**Finding the biaxial strain in the (010) plane that sets the band gap of CaMgH4 (P2_1/m)**

For CaMgH4 (P2_1/m), the biaxial strain in the (010) plane is changed until the band gap is 3.36 eV, within 0.01 eV. All runs are done with HSE06@PBE in GPAW 26.7.0. These calculations start from structures relaxed with a different method, PBE. Only the values -2.25, -1.5, -0.75 and 0 % can be sampled in the calculations.

The first run, at 0 %, gives 3.40 eV.

Run one used the outermost setting, and the value came out too high. The remaining settings are all on one side. The search moved to −0.75 %. This run gave 3.36 eV. This meets the target of 3.36 eV within the tolerance. The search ends.